Effect of share of N replaced by P on the gap between filled and empty levels of TaNO (P2_1/c)

Goal: find the share of N replaced by P at which TaNO (P2_1/c) has a gap between filled and empty levels of 1.447 eV, within 0.010 eV. We use r2SCAN-L calculations in VASP 6.6.1. Structure relaxation was done with HSE06 prior to the calculations listed here. The data set covers 0, 4.17, 6.25 and 12.5 % and no other settings.

Run 1 is at 4.17 %. The result is 1.531 eV. Too high. A single run gives no direction, so we try 0 %. The result is 2.158 eV. The last step went the wrong way. The next run is at 6.25 %, on the other side. It gives 1.449 eV. This matches the target of 1.447 eV within the tolerance. The search stops after three runs.